Screening crystals of space group C2/m for a target maximum zone-centre phonon frequency without LO shift

Which of 9 crystals of space group C2/m has a maximum zone-centre phonon frequency without LO shift of 629.2 cm⁻¹ within 20.0 cm⁻¹ is determined by PET-OMat-S calculations in UPET, one candidate at a time. For all candidates, the mean atomic mass is known beforehand:

| candidate | mean atomic mass (u) |
|---|---|
| TaNbRe2 | 161.57 |
| Na2CoSiO4 | 24.62 |
| Hf6TaSi7 | 103.46 |
| YSc6InN8 | 36.59 |
| CsYCd8 | 112.11 |
| Sr3Ru2S7 | 57.45 |
| ZrNbN2 | 53.04 |
| W2MoSi4Ge2 | 80.14 |
| Sn5TeSe4 | 103.70 |

For crystals of space group C2/m, earlier results show that a higher mean atomic mass mostly goes with a lower maximum zone-centre phonon frequency without LO shift, and the choice of candidates follows this. ZrNbN2 comes first and gives 525.5 cm⁻¹. Since the value falls short of the target, Na2CoSiO4 follows, with a lower mean atomic mass (24.62 u) and a result of 638.9 cm⁻¹. This is within tolerance of the target, 629.2 cm⁻¹, so this crystal is the one sought. The search took two runs.